## Which of the crystals of two elements has the maximum zone-centre phonon frequency without LO shift I want?

My aim was a crystal with a maximum zone-centre phonon frequency without LO shift of 172 cm⁻¹, within 10 cm⁻¹, chosen from 12 crystals of two elements. I calculated each candidate's maximum zone-centre phonon frequency without LO shift in turn with PET-OMat-S in UPET.

I started from earlier calculations, which provide the mean nearest-neighbour distance of every candidate, as listed below.

| candidate | structure | mean nearest-neighbour distance (Å) |
|---|---|---|
| CoP2 | Pa-3 | 2.23 |
| LuFe2 | cubic Laves | 2.67 |
| PtRh7 | Fmm2 | 2.71 |
| Co3Rh | Cu3Au type | 2.56 |
| ZrC | zinc blende | 2.21 |
| YB6 | Pm-3m | 1.83 |
| In6Se7 | P2_1/m | 2.76 |
| IrSi | CsCl type | 2.60 |
| Cu5Pt | R-3m | 2.41 |
| Au4W | I4/m | 2.83 |
| ZrNi2 | cubic Laves | 2.60 |
| Fe6Ru | C2/m | 2.47 |

For crystals of two elements, earlier results show a clear tendency: a larger mean nearest-neighbour distance mostly comes with a lower maximum zone-centre phonon frequency without LO shift. I let this guide the choice. The first candidate is ZrNi2, and its maximum zone-centre phonon frequency without LO shift comes out as 329 cm⁻¹. The value is too high, so the next candidate has a larger mean nearest-neighbour distance: In6Se7, at 2.76 Å, giving 203 cm⁻¹. Fitting a straight line to the last two results suggests a mean nearest-neighbour distance of about 2.80 Å. The nearest remaining candidate, Au4W with 2.83 Å, gives 139 cm⁻¹. The window I ended up with runs from 2.76 Å to 2.83 Å. That is where the mean nearest-neighbour distance of the crystal I wanted ought to fall, given the rule I followed and the numbers from three runs. But none of the candidates I had yet to try has a mean nearest-neighbour distance inside it. The closest was In6Se7, at 203 cm⁻¹.